At which pressure does the lattice parameter c of SnSiO4 (P2_1/c) equal 5.20 Å, within 0.01 Å? PET-OMAD-S+D3(BJ) calculations in UPET 0.3.1 are used to answer this. Runs are available at 0, 2.5, 5 and 7.5 GPa and at no intermediate or further settings.

At 2.5 GPa, the first calculation gives 5.23 Å.

It is known that pressure usually shortens the lattice parameters. With the current value too high, this points to 5 GPa as the next setting. The run gave 5.20 Å.

Since this is close enough to 5.20 Å, the search is complete.